A search was made for the pressure at which the volume per atom of Ga2TeSe (P-6m2) equals 25.70 Å³ to within 0.10 Å³, using PBE+D3(BJ) as implemented in GPAW. Only the settings 0, 1, 2 and 4 GPa can be examined, as the runs are restricted to these values.

The search begins at 0 GPa, where the value is 27.29 Å³.

Because pressure lowers the volume per atom, a result that is too high points to the side of the range where 1 GPa lies, and the run at that setting gave 26.43 Å³.

Drawing a straight line through the last two points suggests a setting of about 1.8 GPa. The calculation at 2 GPa, the nearest possible value, gives 25.77 Å³.

This lies within the tolerance, and the search ended there.

In the table below, the runs described above appear in the sequence in which they were performed.

| pressure (GPa) | volume per atom (Å³) |
|---|---|
| 0 | 27.29 |
| 1 | 26.43 |
| 2 | 25.77 |